To find the biaxial strain in the (0001) plane at which the mean nearest-neighbour distance of ScGaN2 (R-3m) comes to 2.1837 Å within 0.0010 Å, we ran PET-OMat-S calculations in UPET. Calculations could be set up at -1, -0.5, 0, +0.5 and +1 % and at no other settings.

We started at 0 %, which gave 2.1901 Å.

Because stretching a crystal usually moves its atoms apart and the last result was too high, the next setting followed directly: −0.5 %. Its run gave 2.1840 Å. This was close enough to 2.1837 Å, which ended the search after two runs.